**Tuning the mean nearest-neighbour distance of Sr2NbRuO6 (I4/m) by biaxial strain in the (001) plane**

Search over biaxial strain in the (001) plane for Sr2NbRuO6 (I4/m). Target mean nearest-neighbour distance: 2.0954 Å within 0.0008 Å. Each run is a PBEsol calculation in SIESTA. Calculations can be done for -1.5, -1, -0.5 and 0 % and for no other settings.

Run 1, at −0.5 %: 2.1065 Å. Current value: too high. Since stretching a crystal usually moves its atoms apart, the search moves toward −1.5 %. The run at −1.5 % gives 2.0956 Å. This lies within the tolerance. The search ends.